Objective: find the biaxial strain in the (11-20) plane at which the volume per atom of ScGaO3 (P6_3/mmc) reaches 11.56 Å³ within 0.03 Å³. Each run is a PET-OMat-S calculation in UPET 0.3.1. Runs are available only at the following settings: -2.4, -1.2, 0, +1.2 and +2.4 %.

The initial calculation at +2.4 % yields 11.71 Å³. As stretching a crystal usually gives it more volume, a value that is too high indicates on which side to continue. The next run uses +1.2 % and yields 11.54 Å³.

This is within the tolerance, and the search ends. An interpolated estimate for reaching exactly 11.56 Å³ is +1.34 %.